The task is to find the biaxial strain in the (001) plane at which Al4N3F3 (C2) has an in-plane stress of -4.3 GPa, to within 0.7 GPa. The in-plane stress is calculated with r2SCAN in VASP 6.6.1. Keep in mind that the crystal can be computed at -2, -1, +1 and +2 % only.

A first run is made at -2 %, and it gives -8.0 GPa. It is known that more stretching needs more tensile stress. Since the value so far is too low, this points the search toward -1 %, and that setting gives -3.8 GPa. This is within the tolerance of the target, so the search ends here. The exact value of -4.3 GPa would lie at about -1.12 %, by interpolation between the runs.